For HfMoO5 (Pm), I look for the strain along [100] under uniaxial stress that brings the volume per atom to 13.751 Å³, with a tolerance of 0.010 Å³. Each run is a PBE calculation in VASP 6.6.1. The settings at which I am able to carry out runs are -4.5, -3, -1.5 and 0 %.

A run at 0 % comes first, and it yields 13.926 Å³. My result is too high at this point. Since stretching a crystal usually gives it more volume, the next setting should be -1.5 %. It gives 13.834 Å³. Fitting a straight line through the two latest runs, I estimate -2.9 %. At -3 %, the closest setting available, the value is 13.751 Å³. That is close enough to the target of 13.751 Å³, and I stop after three runs.